Using Quantum ESPRESSO and PBEsol, a series of runs was performed on GeO2 (rutile) to locate the biaxial strain in the (001) plane at which its volume per atom equals 9.599 Å³ within 0.010 Å³. The available settings are limited to 0, +0.5, +1 and +1.5 %.

The value obtained at 0 %, the starting point, is 9.440 Å³.

So far the value is too low. It is known that stretching a crystal usually gives it more volume. The search therefore continues with +0.5 %, and the result is 9.506 Å³.

From a linear estimate based on the last two runs, about +1.20 % is expected to give the target. The calculation is therefore run at +1 % and returns 9.572 Å³.

Since the last change was in the correct direction but insufficient, +1.5 % is tried next and yields 9.640 Å³.

Between the adjacent settings +1 % and +1.5 %, the results bracket the target of 9.599 Å³, yet both lie outside the tolerance. The best available choice is therefore +1 %, which gives 9.572 Å³. By linear interpolation, the target corresponds to about +1.20 %.